We look for the biaxial strain in the (0001) plane at which SiO2 (P3_221) has a band gap of 5.853 eV, within 0.006 eV. All runs use PBE+D4 in VASP 6.6.1. Calculations can be run at -1, -0.5, 0, +0.5 and +1 % and at no other settings.

We start at +1 % and obtain 5.768 eV. Result of the first run: too low, at the end of the range of settings. The search therefore continues on the one remaining side, with +0.5 %, which gives 5.795 eV. By a straight line through the last two points, the target lies near -0.57 %. At -0.5 %, the closest available, the result is 5.850 eV. This is close enough to the target, and the search ends after three runs.